CoIr (Pm): biaxial strain in the (010) plane required for a given net spin moment per atom

The biaxial strain in the (010) plane is sought at which CoIr (Pm) has a net spin moment per atom of 0.846 μB (tolerance 0.008 μB). Runs are done with PBE in GPAW. Runs can only be made at the following settings: -3, -2, -1 and 0 %.

At -1 %, the first calculation yields 0.823 μB. This is too low, and the direction is not yet known. A second run at -2 % gives 0.785 μB. Fitting a straight line to the last two results puts the target near -0.4 %. A run at 0 %, the nearest available setting, yields 0.863 μB. No available setting meets the target. Settings -1 % and 0 % are adjacent and bracket 0.846 μB, yet both miss it by more than the tolerance. Closest result: 0 %, with 0.863 μB. A straight line between the two results crosses the target near -0.4 %.